For Sc2GaIn2N5 (R3m), we look for the pressure that brings the mean nearest-neighbour distance to 2.1959 Å, allowing a tolerance of 0.0030 Å. Each run is a calculation with PBEsol in VASP 6.6.1. We should keep in mind that runs can only be made at the following settings: 0, 5, 10 and 20 GPa.

We begin at 0 GPa and obtain 2.2299 Å. The value so far is too high. Since pressure usually brings the atoms closer together, the next setting should lie on the side this indicates, and so we take 10 GPa, which gives 2.1965 Å. This result is within the tolerance, so the search is finished.